A search among films with (10-11) faces for a given ionisation energy

A search was undertaken among 13 films with (10-11) faces for an ionisation energy of 4.655 eV, within 0.200 eV. Candidates are treated individually, with HSE06@PBE in GPAW. All calculations start from structures that had previously been relaxed with PBEsol. The table below records the band gap of the candidates, taken from earlier calculations.

```
candidate        crystal structure              film  band gap (eV)
Li2SnN2(10-11)               P-3m1             5.0 Å          2.123
CaCd2Sb2(10-11)              P-3m1             7.1 Å          1.399
Ga2O3(10-11)                  R-3c             8.3 Å          3.675
Si(10-11)                 P6_3/mmc  10.3 Å, H-capped          1.518
Li2ZrN2(10-11)               P-3m1             7.5 Å          2.171
Y2TeO6(10-11)                  R-3            14.7 Å          4.731
Al2O3(10-11)                  R-3c             3.9 Å          5.174
NaNbO3(10-11)                  R-3            17.7 Å          5.818
GaInO3(10-11)                  R-3             8.6 Å          2.747
SrCd2As2(10-11)              P-3m1             3.4 Å          1.382
C(10-11)                       R-3  10.3 Å, H-capped          3.801
La2O3(10-11)                 P-3m1            11.8 Å          2.164
AlGaO3(10-11)                  R-3            16.1 Å          4.576
```

Earlier results for films with (10-11) faces show that those with a larger band gap mostly have a higher ionisation energy, and this guides the choice of candidates.

The search started from SrCd2As2(10-11), for which the calculated ionisation energy is 4.241 eV. The result lies below the target. Accordingly, CaCd2Sb2(10-11) was selected, whose band gap of 1.399 eV is larger. Its calculation yielded 4.765 eV. This identifies the crystal sought, and no further candidates need to be examined.